At which strain along [001] under uniaxial stress does the volume per atom of SiGe2SnO8 (C2/m) come to 9.720 Å³, within 0.004 Å³? Rigid-ion Morse calculations in LAMMPS 22 Jul 2025 were used to find out. Runs were restricted to -1, -0.5, 0, +0.5 and +1 %.

At 0 %, the initial run yielded 9.728 Å³.

Because stretching a crystal usually gives it more volume, and because the value so far was too high, the search continued with -0.5 %. This run gave 9.707 Å³.

The search was closed with no setting inside the tolerance. Results for -0.5 % and 0 %, which were neighbours in the available set, lay on either side of 9.720 Å³. 0 % gave the closer value, 9.728 Å³. A straight-line fit between them reached the target at approximately -0.19 %.